At which pressure does AlPt (P2_13) reach an elastic constant C12 of 172.0 GPa, within 1.0 GPa? We settle this with PBEsol calculations done in VASP 6.6.1. The available settings are 0, 2.5, 5 and 7.5 GPa, and any answer must come from this list.

The first run, at 0 GPa, gives 145.7 GPa. The first run already used the setting at the end of the range, and its value came out too low. Only settings on one side remain, so the next run used 2.5 GPa, which gave 154.5 GPa. Drawing a straight line through the last two results puts the target at roughly 7.5 GPa. The next run was therefore at 7.5 GPa, the nearest available setting, and gives 171.9 GPa. The value is within the tolerance, and we stopped the search at this point, after three runs in total.